This section searches for the share of Pb replaced by Hf that brings the formation energy of Si3Pb3N8 (P-6) to 0.1468 eV/atom, within 0.0700 eV/atom. All runs use PBE in VASP 6.6.1. Only the settings 0, 33.3, 66.7 and 100 % are open to us for calculations.

At 100 %, our first run yields -1.1558 eV/atom. I start at one end of the range, and the result falls short. This leaves settings on one side only. With 66.7 %, the value becomes -0.7095 eV/atom. A linear estimate from the last two points puts the target at about 3 %. The closest setting available is 0 %, and it yields 0.1661 eV/atom. The search stops here, with three runs in total, because this value matches 0.1468 eV/atom closely enough.